**NbAlO4 (C2/m): setting the band gap by changing the strain along [010] under uniaxial stress**

This search looks for the strain along [010] under uniaxial stress at which the band gap of NbAlO4 (C2/m) comes to 3.96 eV, within 0.01 eV. Each run uses r2SCAN+rVV10 in VASP 6.6.1. Before these calculations, the structures had been relaxed with r2SCAN. Only the values -1.6, -0.8, 0, +0.8 and +1.6 % can be sampled in the calculations.

The search begins at 0 %, which gives 3.98 eV. The result is above the target. A single run cannot show the direction, so the next run is at +1.6 %. It gives 3.93 eV. The last two runs, joined by a straight line, point to about +0.64 %. At +0.8 %, the nearest available setting, the result is 3.96 eV. This value is close enough to the target. The search is complete after three runs.